Here the aim was an effective electron mass of 0.113 mₑ, within 0.006 mₑ, among 13 crystals that contain cadmium. Each candidate was calculated in turn at the PBE level in VASP.

Values of the band gap from earlier calculations are available for all candidates and are collected in the table below.

<table>
<tr><th>candidate</th><th>band gap (eV)</th></tr>
<tr><td>Al2Cd3SnO8 (Cm)</td><td>0.746</td></tr>
<tr><td>MgCd2S3 (P6_3mc)</td><td>1.594</td></tr>
<tr><td>CdHgTeS (P2)</td><td>0.427</td></tr>
<tr><td>Zn3CdSe2S2 (Fmm2)</td><td>1.161</td></tr>
<tr><td>BeCd2Te2Se (P3m1)</td><td>0.515</td></tr>
<tr><td>CaMgCdS3 (P-62m)</td><td>1.592</td></tr>
<tr><td>Ca2Cd2SbAsI2 (Fmm2)</td><td>1.113</td></tr>
<tr><td>CaCdAsI (Pmm2)</td><td>1.077</td></tr>
<tr><td>Mg3CdSe2S2 (P3m1)</td><td>2.051</td></tr>
<tr><td>Sc2CdO4 (spinel)</td><td>2.742</td></tr>
<tr><td>Zn2In2CdO6 (R3m)</td><td>0.420</td></tr>
<tr><td>Zn2Cd3S5 (R3m)</td><td>1.178</td></tr>
<tr><td>ScInCdO4 (Imma)</td><td>1.839</td></tr>
</table>

Among crystals that contain cadmium, a larger band gap has mostly gone with a larger effective electron mass in earlier results. The search was guided by this relation.

The first candidate, Ca2Cd2SbAsI2, gives an effective electron mass of 0.231 mₑ. Being too high, the value calls for a smaller band gap. For Zn2In2CdO6, with 0.420 eV, the result is 0.111 mₑ. This crystal is therefore the one sought, and the search ended after two runs.